The question addressed is which strain along [111] under uniaxial stress gives CdTe (zinc blende) a phonon-limited hole mobility at 300 K along the stress of 67.7 cm²/(V s) to within 2.0 cm²/(V s). The answer comes from a series of r2SCAN calculations in VASP. For the mobility, the bands were fitted to HSE06 in VASP, and the electron–phonon couplings come from a GGA in Quantum ESPRESSO. No runs can be made between the listed settings, which are -0.5, 0, +0.5 and +1 %.

The initial run is made at 0 % and returns 87.7 cm²/(V s). Because the result is too high and one run cannot tell which way to go, +1 % is tried as a second setting, giving 66.6 cm²/(V s). The value is close enough to the target, and the workflow ends the search at this point.